### Finding the uniaxial strain along y that gives ZrSiO4 (I4_1/amd) a chosen band gap

The aim here is to find the uniaxial strain along y at which the band gap of ZrSiO4 (I4_1/amd) reaches 4.94 eV, to within 0.01 eV. This was done with calculations using PBEsol in the unnamed plane-wave code. It should be said that runs could only be carried out at -3.67, -0.79, -0.5 and 0 %, and no intermediate settings were considered.

I started at 0 %, which gives 4.71 eV. The first run used the setting at one end of the available range, and the value it gave was too low. This meant that only the settings on one side of it were left to try, so the next run used -0.79 %, which gave 4.76 eV. A straight line through the last two runs reaches the target at about -3.63 %. The nearest available setting is -3.67 %, which gives 4.94 eV. The result is within the tolerance of the target, so the search finished after three runs.

For reference, every run is summarised in the following table in the order it was performed.

| strain (%) | band gap (eV) |
|---|---|
| 0 | 4.71 |
| -0.79 | 4.76 |
| -3.67 | 4.94 |